Biaxial strain in the (001) plane required for a target band gap in Ba2SrSn3O9 (P4/mmm)

The biaxial strain in the (001) plane at which the band gap of Ba2SrSn3O9 (P4/mmm) reaches 1.5 eV, within 0.1 eV, is sought by calculations with PBEsol in GPAW 26.7.0. Runs are possible only at the following settings: -3, -1.5, 0, +1.5 and +3 %.

The first run, at 0 %, gives 1.0 eV. The value falls short of the target. Since the direction is not known from a single run, a second run is made at −1.5 %, giving 1.2 eV. A straight line through the last two runs reaches the target at about −3.8 %. The nearest available setting, −3 %, gives 1.5 eV. This is within the tolerance, and the search ends after three runs.

All runs described above are listed below in the order in which they were made.

```
strain (%)  band gap (eV)
0                     1.0
−1.5                  1.2
−3                    1.5
```